Out of 10 crystals of space group P-4m2 we seek one whose net spin moment per atom is 0.504 μB to within 0.040 μB, computing the net spin moment per atom for one candidate at a time with LDA in FLEUR. Before these calculations, the crystal structures had been relaxed with PBEsol. Before the search starts, the density of states near the Fermi level of the candidates is already available from earlier calculations. The values are collected here.

| candidate | DOS within 0.2 eV of the Fermi level (states/eV per atom) |
|---|---|
| VAlN2 | 0.771 |
| MnCoNi3Pd3 | 1.161 |
| VFeN2 | 0.925 |
| AlRuN2 | 0.722 |
| TiNbO4 | 0.787 |
| FeCo3Cu3W | 0.958 |
| Ti2MnAl2FePt2 | 0.385 |
| FeCo3Cu3Mo | 1.009 |
| Mn3Ga2Co3 | 1.354 |
| MnCoCu3Pd3 | 1.147 |

The choice of candidates is guided by a trend seen in earlier results for crystals of space group P-4m2: where the density of states near the Fermi level is higher, the net spin moment per atom is mostly larger as well.

1. VAlN2 is calculated first, and its net spin moment per atom is 0.302 μB.
2. The result lies below the target, which points to a higher density of states near the Fermi level. The next candidate is VFeN2, with 0.925 states/eV per atom, and it gives 0.000 μB.
3. The result for VFeN2 moved away from the target, against the rule of thumb, so the density of states near the Fermi level is not all that counts. The search continues. Because the last result falls short of the target, Mn3Ga2Co3 is taken next for its higher density of states near the Fermi level of 1.354 states/eV per atom. Its result is 1.200 μB.
4. From the last two points, a straight line suggests a density of states near the Fermi level of about 1.105 states/eV per atom. Among those left, MnCoCu3Pd3 is closest at 1.147 states/eV per atom. Its result is 0.801 μB.
5. Joining the last two results by a straight line gives a density of states near the Fermi level of roughly 0.993 states/eV per atom for the target. The nearest candidate left is FeCo3Cu3Mo (1.009 states/eV per atom), and it gives 0.508 μB.

With this the search is complete. This crystal meets the target of 0.504 μB within the tolerance.